The task is to find, among 9 crystals that contain nitrogen, a crystal with a formation energy of −1.57 eV/atom, to within 0.07 eV/atom. Each candidate is calculated separately with PBEsol in Quantum ESPRESSO 7.5. The following table gives the volume per atom of the candidates, taken from earlier calculations.

| candidate | structure | volume per atom (Å³) |
|---|---|---|
| Hf3V2N5 | R-3m | 10.2 |
| Ga4Sb2PN | R3m | 21.8 |
| AlGa3In2N6 | P31m | 12.4 |
| Ti4CN3 | Cmmm | 9.4 |
| Au4IN | I-4m2 | 19.1 |
| Ta2NbN5 | Cmc2_1 | 12.7 |
| HfWN2 | P3m1 | 12.9 |
| HfBN2Cl | I-4m2 | 13.3 |
| YZnSiN3 | Cc | 12.2 |

Within crystals that contain nitrogen, earlier results show that the formation energy is mostly higher when the volume per atom is larger. Candidates are chosen with this in mind.

The search begins with Au4IN, which gives 0.53 eV/atom.

The result exceeds the target. We pick a crystal with a smaller volume per atom, Hf3V2N5 at 10.2 Å³, and obtain −1.61 eV/atom.

This crystal meets the target of −1.57 eV/atom, and the search stops here.